One at a time, 10 crystals that contain cadmium are examined with LDA in GPAW to find a crystal whose elastic constant C33 comes to 180 GPa, within 4 GPa.

The following table gives the formation energy for every candidate, taken from earlier calculations.

| candidate | structure | formation energy (eV/atom) |
|---|---|---|
| Zn2CdSe3 | P3m1 | -0.61 |
| ZnCdSeS | P3m1 | -0.68 |
| SrCdO2 | R-3m | -2.16 |
| CdHgS2 | P-4m2 | -0.49 |
| Cd2SnS3 | P-3m1 | -0.59 |
| BeCd2Te2S | I-4m2 | -0.43 |
| CdPb2Se3 | P-3m1 | -0.49 |
| ZnCdO2 | P-4m2 | -1.42 |
| AlInCdSe4 | I-4 | -0.66 |
| CdSe | wurtzite | -0.54 |

In crystals that contain cadmium, as earlier calculations show, a higher formation energy mostly coincides with a lower elastic constant C33. The search takes this tendency as its guide.

1. Beginning with CdHgS2, the elastic constant C33 is found to be 80 GPa.
2. Since the value is too low, the next candidate should have a lower formation energy. SrCdO2, with -2.16 eV/atom, gives 178 GPa.

With this value close to 180 GPa, the search has found its crystal after two runs.